Which of 13 crystals that contain scandium has a band gap of 2.746 eV, within 0.100 eV? To find out, I calculated the band gap for one candidate at a time. I used HSE06 in VASP.

For each candidate, the mean nearest-neighbour distance is already known from earlier work. The table shows these values.

| candidate | structure | mean nearest-neighbour distance (Å) |
|---|---|---|
| ScInN2 | P4/nmm | 2.2424 |
| Sc2CuAgO4 | P-6m2 | 1.9969 |
| ScInS2 | R3m | 2.7222 |
| Sc2AlInN4 | P4mm | 2.1237 |
| ScZn2PN4 | I-4 | 1.8075 |
| ScRhTe | half-Heusler | 2.7084 |
| ScAlO3 | R3c | 1.9101 |
| Sc4Cu3AgO8 | R-3m | 1.9428 |
| YSc2InN4 | P4mm | 2.2369 |
| ScVO4 | I4_1/amd | 1.7682 |
| ScTaSn2O6 | Fm-3m | 2.1619 |
| Mg2ScCuS4 | Pmm2 | 2.3846 |
| Ca2ScTaO6 | Fm-3m | 2.1432 |

Among crystals that contain scandium, a larger mean nearest-neighbour distance mostly goes with a smaller band gap. This is known from earlier results. It helps us choose the next candidate. The first candidate is Ca2ScTaO6. Its band gap comes out as 4.762 eV. The value lies above the target. A crystal with a larger mean nearest-neighbour distance is therefore next. This is Mg2ScCuS4, at 2.3846 Å. The result is 1.767 eV. A linear estimate from the last two results gives a mean nearest-neighbour distance of about 2.3057 Å. The closest remaining candidate is ScInN2, at 2.2424 Å. Its result is 1.538 eV. Against the rule of thumb, ScInN2 moved the result away from the target. This shows that the mean nearest-neighbour distance is not all that counts. The search is not finished yet. Since the value is too low, the search moves to a smaller mean nearest-neighbour distance. The next candidate is ScTaSn2O6, with 2.1619 Å. It gives 2.767 eV. The result lies within the tolerance. This crystal is the answer, found after four runs.